**Finding the right biaxial strain in the (010) plane for a chosen effective electron mass in Sr2SnS4 (Ama2)**

The aim is to find the biaxial strain in the (010) plane that gives Sr2SnS4 (Ama2) an effective electron mass of 0.494 mₑ, within 0.004 mₑ. This is worked out with a series of calculations using PBEsol in SIESTA. Runs are possible at -2.4, -1.2, 0, +1.2 and +2.4 %, and at no other settings.

The search opens at 0 %, with a result of 0.447 mₑ.

That lies below the target. To see which way to go, a second run is made at +1.2 %, and it gives 0.429 mₑ.

The linear estimate from the last two runs is about −3.1 %. The nearest setting to that is −2.4 %, and the run there gives 0.492 mₑ.

That is within the tolerance, so the search ends here after three runs.